A set mean nearest-neighbour distance sought among crystals of space group P4/mmm

Aim of this series: pick out, from 10 crystals of space group P4/mmm, a crystal with a mean nearest-neighbour distance of 2.817 Å within 0.040 Å, calculating one candidate at a time with LDA in CP2K. Listed below is the mean atomic mass of each candidate, known in advance.

| candidate | mean atomic mass (u) |
|---|---|
| HgGeF6 | 48.40 |
| HgSnF6 | 54.16 |
| TiInP2 | 56.16 |
| MgPbBi2 | 162.37 |
| AlCuO2 | 30.63 |
| HgSiF6 | 42.83 |
| TiVGe2 | 61.02 |
| SeS | 55.52 |
| Cs2GeSnCl6 | 66.99 |
| CdHgTeSe | 129.89 |

Previous results for crystals of space group P4/mmm had shown that the mean nearest-neighbour distance was mostly larger where the mean atomic mass was higher. This was used to pick candidates.

Run 1 was on AlCuO2. The mean nearest-neighbour distance came to 1.931 Å.

Below target, so the search went to CdHgTeSe, whose mean atomic mass of 129.89 u is higher. Result: 2.901 Å.

Since the value was too high, the next candidate needed a lower mean atomic mass. Cs2GeSnCl6, at 66.99 u, was run and gave 2.818 Å.

That matched the target of 2.817 Å within the tolerance, and the search among crystals stopped here.